### Which strain along [0001] under uniaxial stress gives Be (hcp) the density we want?

The task is to find the strain along [0001] under uniaxial stress at which Be (hcp) has a density of 1.92 g/cm³, within 0.01 g/cm³, using r2SCAN calculations in the unnamed plane-wave code. The search is confined to -2.4, -1.2, 0, +1.2 and +2.4 %, as these are the only settings at which runs can be made.

The first run, at 0 %, gives 1.89 g/cm³.

The result so far is too low, and physics points the way: stretching a crystal usually lowers its density. Moving accordingly to -1.2 % gives 1.92 g/cm³.

That is within the tolerance, so the search ends after two runs.